Here the question is which of 11 magnesium vacancies gives a defect formation energy of 4.64 eV. A deviation of 0.30 eV is allowed. The defect formation energy is calculated candidate by candidate, using PET-OMat-S in UPET 0.3.1. The outward shift of the neighbours of every candidate is known from earlier calculations. Here they are.

```
candidate	crystal structure	defect	mean outward shift of neighbours (Å)
MgCd2SeS2	Cm	Mg vacancy, −2.4% biaxial strain in the (11-20) plane, cell of 23 atoms	-0.003
MgSiN2	Pna2_1	Mg vacancy, cell of 31 atoms	0.166
Mg3Cu2As2Te	P4/mmm	Mg vacancy (6-fold site), cell of 31 atoms	0.035
Mg4ZnO5	R-3m	Mg vacancy (site 1 of 2), cell of 39 atoms	0.127
Mg3ZnSe4	R-3m	Mg vacancy (site 1 of 2), cell of 31 atoms	0.041
Li2Mg3As2S	P4/mmm	Mg vacancy (6-fold site), cell of 31 atoms	0.183
MgTe	wurtzite	Mg vacancy, cell of 35 atoms	-0.161
Mg3Zn4O7	R3m	Mg vacancy (site 1 of 3), cell of 41 atoms	0.269
Mg2Hg	Pnma	Mg vacancy (site 1 of 2), cell of 23 atoms	-0.042
Mg2ZnO3	Pmmm	Mg vacancy (site 1 of 3), cell of 47 atoms	0.136
Li2Mg	Cmcm	Mg vacancy, cell of 35 atoms	-0.055
```

Earlier results cover magnesium vacancies. In them, the defect formation energy is mostly higher where the outward shift of the neighbours is larger. This helps decide which candidate to try.

First comes the Mg vacancy in Mg3Cu2As2Te. Its result is 0.80 eV. This lies below the target. A larger outward shift of the neighbours should help. The Mg vacancy in Li2Mg3As2S is taken next, with an outward shift of the neighbours of 0.183 Å. The result is 2.08 eV. The value falls short. So the search moves to a larger outward shift of the neighbours. Next is the Mg vacancy in Mg3Zn4O7, with 0.269 Å. It yields 7.99 eV. The search ends here without a match. The results so far and the guiding rule place the wanted outward shift of the neighbours between 0.183 Å and 0.269 Å. No untried candidate falls in that range. The closest result came from the Mg vacancy in Li2Mg3As2S, with 2.08 eV.